Task: find which of 14 films that contain indium has a surface energy of 0.77 J/m² within 0.05 J/m², calculating the surface energy with PBEsol in Quantum ESPRESSO for one candidate at a time. Each candidate's mean nearest-neighbour distance, taken from earlier calculations, is listed below.

```
candidate,crystal structure,film,mean nearest-neighbour distance (Å)
InAs(110),zinc blende,4.3 Å,2.5868
Li2InPd(110),F-43m,6.7 Å,2.6381
InGaZnO4(11-20),R3m,5.0 Å,1.9346
InS(001),Pnnm,7.9 Å,2.5302
In2CdSe4(101),I-42m,5.2 Å,2.6016
GaIn2As3(100),I-4m2,8.4 Å,2.5392
Cs2InAgF6(110),Fm-3m,9.6 Å,2.2900
GaInN2(11-20),R3m,5.0 Å,1.9332
AlGa2In2P5(11-20),R3m,7.9 Å,2.3723
Al2In2BAs5(010),Cm,6.0 Å,2.3383
Al3In2As3P2(11-20),R3m,6.1 Å,2.4205
Sc2AlIn2N5(100),C2/m,18.3 Å,2.1404
Ga2In3SbAs4(100),Imm2,6.4 Å,2.5567
In2CuAuO4(010),C2/m,5.0 Å,1.9611
```

Among films that contain indium, a larger mean nearest-neighbour distance has mostly gone with a lower surface energy in earlier results, and the choice follows this.

Start with GaIn2As3(100): 0.57 J/m². Too low, hence Al3In2As3P2(11-20), with mean nearest-neighbour distance 2.4205 Å, which is smaller. It gives 0.76 J/m². This is the crystal sought. The search took two runs.